Goal: a volume per atom of 30.028 Å³ for GaInTeSe (Fmmm), within 0.040 Å³, by adjusting the biaxial strain in the (001) plane. All runs use PBE in GPAW. Only the following settings can be used for a run: 0, +0.75, +1.5 and +2.25 %.

I start at 0 %, which gives 29.199 Å³.

The value so far is too low. Since stretching a crystal usually gives it more volume, I moved to +0.75 %, which gave 29.481 Å³.

A linear estimate from the last two runs puts the target near +2.20 %, so I run at +2.25 %, the closest setting available. It gives 30.045 Å³.

With that, the target is met and no further runs are needed.